For HfO2 (P4_2/nmc), the density depends on the share of Hf replaced by Sn. This search finds the share of Hf replaced by Sn that gives a density of 8.696 g/cm³, within 0.200 g/cm³. The calculations are done with MACE-MPA-0+D3(BJ) in MACE. Runs are possible only at the following settings: 0, 25, 50, 75 and 100 %.

A first calculation is made at 25 %. It returns 9.636 g/cm³. The result lies above the target. The direction of change is not yet known. The next run, at 75 %, gives 7.975 g/cm³.

A straight line through the last two runs reaches the target at about 53 %. The nearest available setting is 50 %. The run at 50 % gives 8.741 g/cm³. The result is close enough to the target. The search finishes after three runs.